## Selection of a crystal with a chosen minimum optical phonon frequency from crystals of two elements

Among 12 crystals of two elements, one is sought whose minimum optical phonon frequency equals 128.78 cm⁻¹ to within 7.00 cm⁻¹. Candidates are calculated one by one with r2SCAN in GPAW 26.7.0. The table lists the bulk modulus of each candidate, taken from earlier calculations.

| candidate | bulk modulus (GPa) |
|---|---|
| CeB6 (Pm-3m) | 177.34 |
| Si5Sn (P3m1) | 82.34 |
| YPd3 (Cu3Au type) | 137.64 |
| TaP (I4_1md) | 212.05 |
| Ge5C3 (P-43m) | 139.49 |
| CdTe (wurtzite) | 40.52 |
| LiBi (P4/mmm) | 38.06 |
| Mg2Sn (antifluorite) | 46.66 |
| NaPb3 (Cu3Au type) | 37.44 |
| GeSn (NiAs type) | 59.12 |
| LaB6 (Pm-3m) | 180.78 |
| HgTe (P3_221) | 15.02 |

In earlier results for crystals of two elements, the bulk modulus and the minimum optical phonon frequency mostly rise together: a higher bulk modulus comes with a higher minimum optical phonon frequency. The search uses this.

1. The first candidate is NaPb3. Its minimum optical phonon frequency comes out as 36.43 cm⁻¹.
2. A value below the target calls for a higher bulk modulus. The choice is YPd3, whose bulk modulus is 137.64 GPa, and its result is 120.44 cm⁻¹.
3. By a linear estimate from the last two results, the target corresponds to a bulk modulus near 147.59 GPa. Ge5C3, with 139.49 GPa, is the closest remaining candidate and gives 147.74 cm⁻¹.

No crystal was found. The bulk modulus sought lies between 137.64 GPa and 139.49 GPa, according to the results obtained and the rule that directed the search. There is no untried candidate within these bounds. Of the crystals computed in three runs, YPd3 came closest, with 120.44 cm⁻¹.